The strain along [010] under uniaxial stress is varied until the density of W4Mo3 (Fmm2) comes to 15.255 g/cm³, within 0.010 g/cm³. The runs use rSCAN in VASP. The available settings are -2, -1, 0, +1 and +2 %, and no others can be run.

Starting at 0 %, the calculation gives 15.324 g/cm³.

So far the result is too high. It is known that stretching a crystal usually lowers its density. This points to +2 % as the next setting, which gives 15.189 g/cm³.

A straight line through the last two runs reaches the target at about +1.0 %. The nearest available setting is +1 %, which gives 15.256 g/cm³.

This result is close enough to the target, so no further run is needed.